The density of TiNiGe (Pnma) depends on the pressure. We look for the pressure at which it equals 7.720 g/cm³, within 0.020 g/cm³. All runs use LDA in VASP. Runs are possible only at the settings 0, 3, 6 and 9 GPa.

The first run is at 0 GPa. It gives 7.500 g/cm³. Physics helps here: pressure raises the density. The current value is too low. So we move to 3 GPa. Its result is 7.619 g/cm³. From the last two points, a straight line predicts the target at roughly 5.5 GPa. We choose 6 GPa, which is closest. The result is 7.731 g/cm³. This lies within the tolerance, so we are done.

All runs from this exercise are collected in the following table. The order is the order of calculation.

\begin{tabular}{lr}
\hline
pressure (GPa) & density (g/cm³) \\
\hline
0 & 7.500 \\
3 & 7.619 \\
6 & 7.731 \\
\hline
\end{tabular}